# Finding the biaxial strain in the (001) plane that gives BiSbS3 (C2) the wanted mean nearest-neighbour distance

This entry tracks the search for the biaxial strain in the (001) plane that brings the mean nearest-neighbour distance of BiSbS3 (C2) to 2.5541 Å, within 0.0005 Å, using PBEsol calculations in VASP. Keep in mind that results exist only at 0, +1, +2 and +3 %.

The search begins at 0 %, with a result of 2.5639 Å. An extreme setting was tried first. The value there is too high. Only one direction is left open. Setting +2 % is run next. It yields 2.5577 Å. A linear estimate from the last two runs points to about +3.2 %. We use +3 %, the closest setting available, and get 2.5541 Å. That counts as a match for the target, and the search ends here after three runs.